### Finding the biaxial strain in its plane at which Sb2Te2Se (single layer) reaches a target ionisation energy

The question addressed here is the biaxial strain in its plane needed for the ionisation energy of Sb2Te2Se (single layer) to reach 4.82 eV within 0.01 eV. It is answered by PBE+D3(BJ) calculations run in GPAW. The crystal structures used in these calculations had previously been relaxed with PBEsol. Calculations are available only at 0, +1, +2 and +4 %.

Beginning at +4 %, the calculation returns 4.87 eV.

A value that is too high at the extreme setting of the range leaves only one direction open. The search continued with +2 % and obtained 4.82 eV. This lies within the tolerance, and the search ends after two runs.